A target ionisation energy among films with (110) faces

Question: which of 12 films with (110) faces has an ionisation energy of 6.15 eV, within 0.08 eV? We calculate the ionisation energy with rSCAN in VASP 6.6.1, one candidate at a time. Structure relaxation was done separately, with PBE. Earlier calculations give the band gap for each candidate, as follows.

```
candidate	crystal structure	film	band gap (eV)
PbS(110)	rock salt	10.6 Å	0.253
AlSb(110)	zinc blende	6.6 Å	0.195
Na2BrF(110)	P4/mmm	14.0 Å	5.122
BeSiN2(110)	I-42d	7.2 Å	2.787
Ba2Te3(110)	I4_1md	4.7 Å	1.545
MgTe(110)	zinc blende	20.7 Å	2.956
GaSb(110)	zinc blende	13.2 Å	0.592
AgGaS2(110)	I-42d	4.1 Å	2.759
SiGe(110)	zinc blende	21.8 Å, H-capped	1.008
PbSe(110)	rock salt	4.4 Å	1.812
CdS(110)	zinc blende	6.3 Å	2.094
InN(110)	zinc blende	14.3 Å	0.415
```

The choice is guided by earlier results for films with (110) faces, in which a larger band gap mostly meant a higher ionisation energy. Starting with GaSb(110), we get an ionisation energy of 4.75 eV. Since that is too low, we pick a crystal with a larger band gap, namely MgTe(110) at 2.956 eV. It gives 6.17 eV. That matches the target of 6.15 eV, so this crystal is the one, found after two runs.